This section determines which strain along [001] under uniaxial stress brings the transverse strain of InH2F (P4/mmm) to 0.130 % within 0.010 %, using LDA in SIESTA 5.4.2. Calculations are available only at -1.5, -0.75, +0.75 and +1.5 %.

The initial run is made at +1.5 % and gives -0.109 %. So far the value is too low. It is known that a crystal that is stretched in one direction usually shrinks across it. The next run accordingly used -0.75 % and obtained 0.068 %.

A linear estimate from the last two runs places the target near -1.54 %. The closest setting that can be used is -1.5 %, and it yields 0.136 %. With this result inside the tolerance, the search is complete.